At which pressure does the volume per atom of Al2CoCu (P4/mmm) reach 12.109 Å³, within 0.030 Å³? I answer this question with PBE calculations in Quantum ESPRESSO. For this question, I am limited to 0, 2, 4 and 8 GPa.

I begin at 8 GPa, which gives 11.839 Å³. My result is too low at this point. Since pressure lowers the volume per atom, the next setting should be 2 GPa. It gives 12.280 Å³.

A straight line through the last two runs reaches the target at about 4.3 GPa. The nearest setting available is 4 GPa, which gives 12.121 Å³. This result lies within the tolerance of the target value, so no further run is needed.

The table below lists all the runs I have just described, in the order in which I made them.

| pressure (GPa) | volume per atom (Å³) |
|---|---|
| 8 | 11.839 |
| 2 | 12.280 |
| 4 | 12.121 |